**Finding the biaxial strain in the (001) plane that gives ZrHf3Ti2N6 (Pm) a chosen mean nearest-neighbour distance**

At what biaxial strain in the (001) plane does the mean nearest-neighbour distance of ZrHf3Ti2N6 (Pm) reach 2.2069 Å, within 0.0009 Å? Calculations with PBE in VASP 6.6.1 answer this. The choice of settings is fixed. Calculations can be done at -1.5, -0.75, 0, +0.75 and +1.5 %, and at no other values.

At -1.5 %, the first run gives 2.1882 Å. Here the result is too low. It is known that stretching a crystal usually moves its atoms apart. Following this, we try -0.75 %. It yields 2.1941 Å.

Draw a straight line through the last two results. It hits the target at about +0.88 %. We run the nearest setting, +0.75 %, and get 2.2037 Å. Next comes a linear estimate. The last two runs point to about +1.25 %. At +1.5 %, the closest setting, the result is 2.2072 Å. It meets the tolerance. In total the search took four runs.

The table below lists every run described above, in the order in which it was made.

<table>
<tr><th>strain (%)</th><th>mean nearest-neighbour distance (Å)</th></tr>
<tr><td>-1.5</td><td>2.1882</td></tr>
<tr><td>-0.75</td><td>2.1941</td></tr>
<tr><td>0.75</td><td>2.2037</td></tr>
<tr><td>1.5</td><td>2.2072</td></tr>
</table>